Which of 12 crystals that contain lanthanum has a band gap of 1.8 eV, within 0.2 eV? The band gap is calculated with PBE+D3(BJ) in CP2K, one candidate at a time.

Earlier calculations provide the volume per atom of all candidates. They are listed here.

\begin{tabular}{lr}
\hline
candidate & volume per atom (Å³) \\
\hline
NaLaSO (P4/nmm) & 19.52 \\
LaTe3 (Cmcm) & 31.70 \\
LaAl2Ge2 (P-3m1) & 22.20 \\
LaPb3 (Cu3Au type) & 29.71 \\
LaB2 (I4/mmm) & 18.58 \\
RbLaS2 (R-3m) & 30.13 \\
LaBiS2O (P4/nmm) & 22.73 \\
NaLaO2 (R-3m) & 16.02 \\
La2O3 (P-3m1) & 16.48 \\
La4BiSb3 (Pm-3m) & 34.34 \\
LaAlO3 (R-3c) & 10.96 \\
LaIO (P4/nmm) & 25.95 \\
\hline
\end{tabular}

Earlier data on crystals that contain lanthanum show that the band gap is mostly smaller where the volume per atom is larger. This holds for crystals that contain lanthanum and directs the search. A first calculation for La2O3 yields 3.8 eV. With the value too high, the next candidate is LaIO, with a larger volume per atom (25.95 Å³). It yields 3.7 eV. The target lies below this value, so La4BiSb3, at a larger volume per atom of 34.34 Å³, is calculated next: 0.0 eV. The last two results, joined by a straight line, point to a volume per atom of about 30.26 Å³. RbLaS2, at 30.13 Å³, is the closest left and gives 2.4 eV. A straight line through the last two results puts the target at a volume per atom of about 31.18 Å³. LaTe3 comes nearest among those left, at 31.70 Å³, and gives 0.0 eV. Over five runs, no crystal with the wanted volume per atom was found. The rule guiding the search, together with the results, puts this value between 30.13 Å³ and 31.70 Å³. None of the untried candidates lies in that interval. RbLaS2 came closest, at 2.4 eV.